### The density of Ta3Nb5N8 (P3m1) as a function of biaxial strain in the (0001) plane

We want to find the biaxial strain in the (0001) plane at which Ta3Nb5N8 (P3m1) has a density of 10.1 g/cm³, to within 0.1 g/cm³. The calculations use PET-OMat-S in UPET 0.3.1. Only the settings -3, -1.5, 0, +1.5 and +3 % can actually be computed here.

Starting at -1.5 %, we obtain 10.8 g/cm³. The current value is too high. From physics, stretching a crystal usually lowers its density, so the search moves on to +1.5 %. The result is 10.3 g/cm³. A linear estimate from the last two points puts the target near +2.7 %, so we run at +3 %, the closest setting, and get 10.0 g/cm³. That is within the tolerance, so the search ends here after three runs.